### Finding a target maximum zone-centre phonon frequency without LO shift among crystals of two elements

The question was which of 14 crystals of two elements had a maximum zone-centre phonon frequency without LO shift of 313 cm⁻¹, within 30 cm⁻¹. We calculated the maximum zone-centre phonon frequency without LO shift one candidate at a time, with MACE-MPA-0 in MACE. The mean atomic mass was already known for every candidate. It is listed below.

| candidate | structure | mean atomic mass (u) |
|---|---|---|
| CoCu | Amm2 | 61.24 |
| TiO2 | Pbcn | 26.62 |
| Ge5Sn7 | P3m1 | 99.51 |
| AlB2 | P6/mmm | 16.20 |
| AgMo | P4/nmm | 101.91 |
| Hf2W | Fmmm | 180.27 |
| Al2Ni | antifluorite | 37.55 |
| FePd3 | C2/m | 93.78 |
| SiGe | R3m | 50.36 |
| Cu4Pt | R-3m | 89.85 |
| NiPd | WC type | 82.56 |
| ZnTe | wurtzite | 96.49 |
| GeO2 | P4_2/mnm | 34.88 |
| InP | wurtzite | 72.90 |

Among crystals of two elements, a higher mean atomic mass had mostly gone with a lower maximum zone-centre phonon frequency without LO shift in earlier results. We used this to choose. The search began with GeO2, which gave 775 cm⁻¹. That was too high. So a crystal with a higher mean atomic mass came next: AgMo, with 101.91 u. It gave 140 cm⁻¹. We drew a straight line through the last two results. It reached the target at a mean atomic mass of about 83.65 u. The closest remaining candidate was NiPd (82.56 u). It gave 248 cm⁻¹. From the last two results, a straight line pointed to a mean atomic mass near 70.91 u. We took InP, whose mean atomic mass was 72.90 u. It gave 319 cm⁻¹. The crystal matched the target. We stopped here.